### Finding the biaxial strain in the (001) plane at which SrLaCuO4 (I4mm) reaches a set density

At which biaxial strain in the (001) plane does the density of SrLaCuO4 (I4mm) reach 6.23 g/cm³, within 0.02 g/cm³? PBEsol calculations in SIESTA 5.4.2 answer this. Calculations are available only at -3, -1.5, 0, +1.5 and +3 %.

At 0 %, the first run yields 6.47 g/cm³.

The current value is too high, and stretching a crystal usually lowers its density. This points to +1.5 % as the next setting. It gives 6.36 g/cm³.

The linear estimate from the last two runs is about +3.3 %. The closest setting available is +3 %, which gives 6.24 g/cm³.

The result lies close enough to 6.23 g/cm³, within the tolerance, and the search is complete.

The table gives every run from this text, in order of execution.

| strain (%) | density (g/cm³) |
|---|---|
| 0 | 6.47 |
| 1.5 | 6.36 |
| 3 | 6.24 |